**Maximum zone-centre phonon frequency without LO shift of Sb2Te2Se (R-3m) as a function of biaxial strain in the (0001) plane**

At which biaxial strain in the (0001) plane does the maximum zone-centre phonon frequency without LO shift of Sb2Te2Se (R-3m) reach 175.19 cm⁻¹, within 0.50 cm⁻¹? Calculations with PBE+D3(BJ) in the unnamed code are used to find out. For this, the options are 0, +1, +2 and +3 %, with nothing outside that list.

The first run, at +2 %, gives 171.81 cm⁻¹.

That is below the target, and a single run does not show which way to move, so a second run is made at 0 %. It gives 178.77 cm⁻¹.

By a linear estimate from the last two points, the target sits at about +1.0 %. The run at +1 %, the closest available, gives 175.35 cm⁻¹.

That is within tolerance of the target, so the search stops here after three runs.

Below is a summary of all runs, in the same order in which they were carried out.

```
strain (%)  max. phonon at Γ, no LO shift (cm⁻¹)
2                                         171.81
0                                         178.77
1                                         175.35
```